## The maximum zone-centre phonon frequency without LO shift of crystals of four elements and selection of a candidate with the target value

Among 11 crystals of four elements, the one with a maximum zone-centre phonon frequency without LO shift of 1827.59 cm⁻¹, within 100.00 cm⁻¹, was sought. The maximum zone-centre phonon frequency without LO shift was calculated for one candidate at a time at the MACE-MPA-0+D3(BJ) level with MACE.

For each candidate, the mean atomic mass is already known and is given in the table below.

```
candidate,mean atomic mass (u)
SrMgFeH6 (F-43m),19.3
HfPtSe3S (Pm),107.1
Lu2GaInSe6 (P-6m2),100.8
La2LuYO6 (P3m1),63.8
BiSbTe2Se (Pm),133.0
Y2GaInO6 (R3),45.8
AgAsH4O4 (P2/m),25.1
LaLuAl2O6 (P4/mmm),46.4
CdHgTeSe (P3m1),129.9
LiBH8O7 (P-1),8.1
Mn2CuAsSe4 (Cm),70.5
```

Earlier results for crystals of four elements show that those with a higher mean atomic mass mostly have a lower maximum zone-centre phonon frequency without LO shift. This trend was used to guide the choice of candidates.

The search was started with LiBH8O7, giving 3654.70 cm⁻¹.

As the value was too high, Mn2CuAsSe4 was taken next because of its higher mean atomic mass of 70.5 u. A value of 237.59 cm⁻¹ was obtained.

A straight line through the last two results put the target at a mean atomic mass of about 41.5 u. Of the candidates left, Y2GaInO6 came nearest, at 45.8 u, and gave 597.59 cm⁻¹.

The value being below the target, the next candidate was SrMgFeH6, which has a lower mean atomic mass (19.3 u). It gave 1870.70 cm⁻¹.

Since this result lies within the tolerance, the search was concluded with this crystal.